In this exercise, the band gap of 8 crystals of space group I4/mcm is calculated candidate by candidate with PBEsol+D3 in SIESTA, until one is found at 1.8 eV within 0.1 eV.

We have at our disposal the mean atomic mass of each candidate, listed in the table below.

| candidate | mean atomic mass (u) |
|---|---|
| RbPb2I5 | 141.8 |
| CsPb2Cl5 | 90.6 |
| AlTlSe2 | 97.3 |
| K3CdH5 | 26.1 |
| CsPb2I5 | 147.7 |
| CsPb2Br5 | 118.4 |
| K3ZnH5 | 20.9 |
| GaTlSe2 | 108.0 |

Earlier results for crystals of space group I4/mcm show that those with a higher mean atomic mass mostly have a smaller band gap. This guides the choice of the next candidate.

We begin with K3ZnH5, for which the calculation gives 3.5 eV.

Since the value is too high, the next candidate should have a higher mean atomic mass. We choose CsPb2Cl5 (90.6 u), which gives 3.7 eV.

Contrary to the guide, the value for CsPb2Cl5 departs from the target. The mean atomic mass does not account for everything, and the search is continued. As the result is too high, we proceed to CsPb2I5, whose mean atomic mass of 147.7 u is higher. The calculation gives 1.9 eV.

The value is within the tolerance of the target, and this crystal is the one sought.